The task is to find which of 10 crystals of space group P2_1/c has a formation energy of −1.7128 eV/atom, to within 0.1000 eV/atom. We work through the candidates one by one. The calculations use PBEsol in VASP 6.6.1. Below is the volume per atom of each candidate. These numbers are from earlier calculations.

```
candidate  volume per atom (Å³)
Au2BiS3                   23.17
MgSiO3                    10.43
SiTe2O6                   13.58
RbAlBr4                   30.63
SiSnSe4                   23.10
ZnCuS4                    16.27
RbCOF3                    15.56
PdPtTe4                   23.78
CoAs2                     15.03
ZrHfO4                    12.53
```

Among crystals of space group P2_1/c, a larger volume per atom mostly goes with a higher formation energy. This is known from earlier results. It guided my choice.

First we calculate CoAs2. It gives −0.3917 eV/atom.

This is too high. So we pick a crystal with a smaller volume per atom: MgSiO3, with 10.43 Å³. It gives −2.9202 eV/atom.

We draw a straight line through the last two results. It meets the target at a volume per atom of about 12.63 Å³. The nearest remaining crystal is ZrHfO4 (12.53 Å³). Its result is −3.5623 eV/atom.

With ZrHfO4, we got further from the target. This does not fit the rule of thumb. The volume per atom is only part of the story. The search continues. Since the result is too low, we look for a larger volume per atom. SiTe2O6 has 13.58 Å³. Its result is −1.6763 eV/atom.

This is within the tolerance of the target. So this is the crystal we were looking for.